Determination of the biaxial strain in the (001) plane that yields a prescribed density in NbAl3 (I4/mmm)

The aim is a density of 4.41 g/cm³ for NbAl3 (I4/mmm), with a tolerance of 0.01 g/cm³. The required biaxial strain in the (001) plane is located by a series of MS2 calculations in VASP. The settings considered here are restricted to 0, +0.75, +1.5 and +2.25 %.

The first run, at 0 %, yields 4.57 g/cm³.

It is known that stretching a crystal usually lowers its density. With the current value too high, the calculation was therefore repeated at +1.5 %, which yielded 4.46 g/cm³.

A linear estimate from the last two runs places the target near +2.18 %. The closest setting available is +2.25 %, and it yields 4.41 g/cm³.

With this value, the target of 4.41 g/cm³ is met within the tolerance, so the search was ended after three runs.